### Which of the films with (0001) faces has the wanted surface energy

Goal: a surface energy of 0.82 J/m², within 0.10 J/m², among 12 films with (0001) faces. The surface energy comes from PET-MAD-S 1.6+D3(BJ) calculations in UPET, one candidate at a time. Below, the candidates are listed with their mean nearest-neighbour distance, taken from earlier calculations.

| candidate | crystal structure | film | mean nearest-neighbour distance (Å) |
|---|---|---|---|
| Al2O3(0001) | R-3c | 13.1 Å | 1.809 |
| MoSn2(0001) | P6_222 | 4.9 Å | 2.798 |
| B6P(0001) | R-3m | 7.9 Å | 1.722 |
| Sc2O3(0001) | P-3m1 | 11.1 Å | 2.103 |
| Ga2O3(0001) | R-3c | 9.0 Å | 1.869 |
| Rh2O3(0001) | R-3c | 9.2 Å | 1.968 |
| LuF3(0001) | P-3c1 | 10.3 Å | 2.234 |
| Si3N4(0001) | P6_3/m | 4.4 Å | 1.659 |
| Ge3N4(0001) | P6_3/m | 4.6 Å | 1.778 |
| AlGaO3(0001) | R-3 | 4.4 Å | 1.800 |
| In2S3(0001) | R-3c | 5.8 Å | 2.448 |
| WSi2(0001) | P6_222 | 4.4 Å | 2.515 |

The choice is guided by earlier results for films with (0001) faces. In these, crystals with a larger mean nearest-neighbour distance mostly have a lower surface energy.

The calculation for In2S3(0001), the first candidate, gives 0.49 J/m². The value falls short, so I move to LuF3(0001), where the mean nearest-neighbour distance is smaller (2.234 Å). It gives 0.77 J/m². The search is complete after two runs, since this crystal is the one that was looked for.